# Selecting a crystal by band gap from crystals that contain arsenic

Which of 10 crystals that contain arsenic comes to a band gap of 0.81 eV, within 0.03 eV? Calculations with PBE in GPAW, made one candidate at a time, answer this. Before these calculations, I relaxed the crystal structures with PBEsol.

The search draws on the known mean atomic mass of each candidate, given in this table.

```
candidate          mean atomic mass (u)
Ga2InAs2P (Imm2)                   72.5
Ga2BSb2As (I-4m2)                  78.1
Al4GaAs4P (I-4)                    50.8
Al2InAs3 (P3m1)                    65.6
GaIn5As3N3 (Cm)                    75.9
Hf3Ru3BiAsP (P-6)                 128.2
Ga8SbAs6P (Pmm2)                   72.5
AlIn5As6 (P-4m2)                   87.6
Ga2InAsP2 (Imm2)                   65.2
Li2AuAsO4 (P-42m)                  43.7
```

Earlier results show a tendency among crystals that contain arsenic: a higher mean atomic mass mostly goes with a smaller band gap. This served as a guide for the choice.

I began with Ga8SbAs6P, which gave 0.42 eV.

To bring the value up, I chose Al4GaAs4P, whose mean atomic mass is lower at 50.8 u. Its result was 1.46 eV.

A straight line through the last two results put the target at a mean atomic mass of about 64.4 u. Of the remaining candidates, Ga2InAsP2 came nearest (65.2 u) and gave 0.79 eV.

That places the crystal within the tolerance, and the search among the candidates ended there.